# Selection of crystals that contain silicon by formation energy

The objective is to find, among 10 crystals that contain silicon, a crystal whose formation energy is -1.3507 eV/atom within 0.0700 eV/atom. Each candidate is calculated separately with SevenNet-0 in SevenNet. The candidates and their mean nearest-neighbour distance, as obtained in earlier calculations, are listed in the table below.

| candidate | mean nearest-neighbour distance (Å) |
|---|---|
| Si3GeSn2 (P3m1) | 2.49 |
| ZrSi2GeN4O2 (P1) | 1.74 |
| VW3Si7Ge (Imm2) | 2.58 |
| Ni3IrSi2 (P-3m1) | 2.37 |
| Si3Ge2 (C2/m) | 2.39 |
| SnSiO4 (P-3m1) | 1.74 |
| TiCoSi (P-62m) | 2.42 |
| HfSi3O8 (P-4m2) | 1.65 |
| W2Si3Ge (Amm2) | 2.63 |
| HfSi2C3 (P6_3mc) | 1.92 |

Among crystals that contain silicon, a larger mean nearest-neighbour distance has in earlier results mostly gone with a higher formation energy. The choice of candidates is guided accordingly. The search begins with HfSi2C3. Its formation energy is calculated as -0.1902 eV/atom. Since the result exceeds the target, the next candidate should have a smaller mean nearest-neighbour distance. This is HfSi3O8 (1.65 Å), which gives -2.9475 eV/atom. To raise the result, the next crystal has a larger mean nearest-neighbour distance: ZrSi2GeN4O2, at 1.74 Å. Its calculation gives -1.3980 eV/atom. This is the crystal that was sought, and the search ends.